Here is our question. Which of 16 films that contain aluminium has a density of states near the Fermi level of 0.261 states/eV per atom, within 0.040 states/eV per atom? We calculate the density of states near the Fermi level for one candidate at a time, using PBE in Quantum ESPRESSO 7.5.

For each candidate, the mean nearest-neighbour distance has been calculated before. These values are collected below.

```json
[
  {"candidate": "AlNi4Si3(100)", "crystal structure": "–", "film": "10 Å, Al at the surface", "mean nearest-neighbour distance (Å)": 2.2998},
  {"candidate": "AlCu5(001)", "crystal structure": "P2/m", "film": "12.6 Å", "mean nearest-neighbour distance (Å)": 2.5644},
  {"candidate": "Al2RhRu(110)", "crystal structure": "P4/mmm", "film": "4.2 Å", "mean nearest-neighbour distance (Å)": 2.5587},
  {"candidate": "Al2NiCu(110)", "crystal structure": "P4/mmm", "film": "8.2 Å", "mean nearest-neighbour distance (Å)": 2.4907},
  {"candidate": "Al3Ni2Cu2(001)", "crystal structure": "C2/m", "film": "5.9 Å", "mean nearest-neighbour distance (Å)": 2.3928},
  {"candidate": "Zr2HfAl3Ni3(010)", "crystal structure": "Amm2", "film": "17.8 Å", "mean nearest-neighbour distance (Å)": 2.5629},
  {"candidate": "La9Al2In(111)", "crystal structure": "–", "film": "9 Å, Al at the surface", "mean nearest-neighbour distance (Å)": 3.3836},
  {"candidate": "Al3Cu2(10-10)", "crystal structure": "P-3m1", "film": "14.4 Å", "mean nearest-neighbour distance (Å)": 2.4750},
  {"candidate": "TiAl2Cu(100)", "crystal structure": "Imm2", "film": "5.5 Å", "mean nearest-neighbour distance (Å)": 2.5790},
  {"candidate": "Zr2AlInC2N2(110)", "crystal structure": "–", "film": "9 Å, Al at the surface", "mean nearest-neighbour distance (Å)": 2.1495},
  {"candidate": "Ti3Al2Cu(001)", "crystal structure": "P2/m", "film": "20.4 Å", "mean nearest-neighbour distance (Å)": 2.6883},
  {"candidate": "Mn3Zn2Al(110)", "crystal structure": "P4/mmm", "film": "3.9 Å", "mean nearest-neighbour distance (Å)": 2.6176},
  {"candidate": "Ti5Al3Co2(110)", "crystal structure": "–", "film": "10 Å, Co at the surface", "mean nearest-neighbour distance (Å)": 2.6142},
  {"candidate": "MnAl2Cu(110)", "crystal structure": "P4/mmm", "film": "8.0 Å", "mean nearest-neighbour distance (Å)": 2.5673},
  {"candidate": "Zn2Al5(001)", "crystal structure": "C2/m", "film": "8.3 Å", "mean nearest-neighbour distance (Å)": 2.7253},
  {"candidate": "Al3Ir(11-20)", "crystal structure": "P6_3/mmc", "film": "10.7 Å", "mean nearest-neighbour distance (Å)": 2.5076}
]
```

Here is a useful pattern from earlier results. Among films that contain aluminium, the density of states near the Fermi level is mostly higher when the mean nearest-neighbour distance is larger. This guides the search. The first candidate is Al3Cu2(10-10). Its density of states near the Fermi level comes out as 0.331 states/eV per atom. The value lies above the target. The next candidate should have a smaller mean nearest-neighbour distance. Al3Ni2Cu2(001) has 2.3928 Å, and it gives 0.527 states/eV per atom. The result for Al3Ni2Cu2(001) is a surprise. It lies further from the target, although the mean nearest-neighbour distance suggested otherwise. The mean nearest-neighbour distance is not the only factor. The search continues. Since the value is too high, we move to a crystal with a smaller mean nearest-neighbour distance, namely Zr2AlInC2N2(110) at 2.1495 Å. Its result is 0.229 states/eV per atom. This is the crystal we were looking for. The search stops here.